Looking through crystals that contain hydrogen for a target effective electron mass

We look for a crystal among 12 crystals that contain hydrogen whose effective electron mass is 0.53 mₑ, within 0.01 mₑ. The effective electron mass is calculated with r2SCAN, using the unnamed plane-wave code, for one candidate after the other.

For each candidate we already have the band gap from previous calculations:

```
candidate	band gap (eV)
RbHO (Cmcm)	3.810
ZnTeH4N2 (P2_1)	2.759
SnP2H5CI3 (Amm2)	1.317
PbP2H5CI3 (Amm2)	1.119
MgHgH3F (Amm2)	0.605
CsAsH2O4 (P2_1/m)	4.822
Ca2H3NO6 (P-62m)	3.373
Sr4AlGa3Si4H4 (P3m1)	0.675
NaH (rock salt)	4.401
KNaH2Se2 (Pm)	3.024
NaLiH4Cl2O2 (Cmcm)	5.908
NaLi3H8N4 (C2)	3.175
```

Among crystals that contain hydrogen, earlier results suggest that the effective electron mass is mostly larger when the band gap is larger. The search makes use of this trend. The first candidate is Ca2H3NO6, with an effective electron mass of 1.97 mₑ. Too high. The next choice is MgHgH3F, with a smaller band gap of 0.605 eV, and it yields 0.34 mₑ. The linear estimate from the last two results is a band gap of about 0.928 eV. The closest remaining candidate is PbP2H5CI3, with 1.119 eV, and it yields 0.32 mₑ. For PbP2H5CI3, the value moved away from the target, contrary to the rule of thumb. This shows that the band gap does not decide everything, and we continue. Since the result is below the target, we look for a larger band gap. SnP2H5CI3, at 1.317 eV, gives 0.33 mₑ. That is too low. Moving to a larger band gap, we take KNaH2Se2, whose band gap is 3.024 eV. Its result is 0.33 mₑ. Too low. The next choice is NaLi3H8N4, with a larger band gap of 3.175 eV, and it yields 0.53 mₑ. This crystal is the one we were looking for, so the search ends after six runs.